# Finding the biaxial strain in its plane that gives GeTe (single layer) a chosen film height

At which biaxial strain in its plane does the film height of GeTe (single layer) reach 2.881 Å, within 0.005 Å? This section answers the question with r2SCAN calculations in GPAW. The set of allowed settings is limited to -1, 0, +1 and +2 %.

We start at 0 %. This gives 2.921 Å. We are above the target, but one run cannot tell us the direction. A second run at +1 % gives 2.883 Å. That is close enough to 2.881 Å, and no further runs are needed.